Finding the strain along [111] under uniaxial stress that gives Ge (diamond) a desired density

Calculations with PBE in the unnamed code are used to determine the strain along [111] under uniaxial stress at which Ge (diamond) reaches a density of 5.015 g/cm³, allowing a deviation of 0.005 g/cm³. Calculations are available only at 0, +1, +2 and +3 %, so the answer can be given only in terms of these settings.

The first run, at 0 %, gives 5.046 g/cm³. The present value is too high. Given that stretching a crystal usually lowers its density, the appropriate step is towards +1 %, and the run at that setting returned 5.012 g/cm³. No further calculation is required, as this result already lies within the tolerance. Interpolation between the calculated points places the setting for exactly 5.015 g/cm³ at about +0.91 %.